Which crystal has a mean nearest-neighbour distance of 2.382 Å, within 0.040 Å? There are 10 crystals of four elements to choose from. We calculate the mean nearest-neighbour distance for one at a time, with GFN1-xTB in tblite 0.8.0. The mean atomic mass of each candidate is already known. It is listed below.

\begin{tabular}{lrr}
\hline
candidate & structure & mean atomic mass (u) \\
\hline
Si5Ge3SnC3 & P3m1 & 42.8 \\
W3MoSe4S4 & Pmm2 & 91.0 \\
Ga3InSbP3 & R3m & 67.3 \\
GaB3PN3 & Pmm2 & 21.9 \\
Al2Ga5SbAs6 & R3m & 69.6 \\
W2Mo2Se3S5 & Cm & 79.7 \\
GaInAsP & P-4m2 & 72.6 \\
Si7Ge4SnC4 & P3m1 & 40.9 \\
Ga2In2AsP3 & Pm & 67.1 \\
GaB5P2N4 & Amm2 & 20.1 \\
\hline
\end{tabular}

To choose, we look at earlier results for crystals of four elements. There, a larger mean nearest-neighbour distance mostly goes with a higher mean atomic mass.

The first candidate is GaB5P2N4. Its mean nearest-neighbour distance comes out as 1.584 Å. Too low. We move to a higher mean atomic mass and choose GaInAsP (72.6 u). This gives 2.490 Å. Draw a straight line through the last two points. It meets the target near a mean atomic mass of 66.3 u. The closest remaining candidate is Ga2In2AsP3 (67.1 u). The result is 2.450 Å. Too high. We move to a lower mean atomic mass and choose Si5Ge3SnC3 (42.8 u). This gives 2.109 Å. After four runs, the search ends without a match for 2.382 Å. The mean atomic mass we need lies between 42.8 u and 67.1 u. This follows from the results and the rule that guided the search. No untried candidate lies in that window. The closest value we found was 2.450 Å, for Ga2In2AsP3.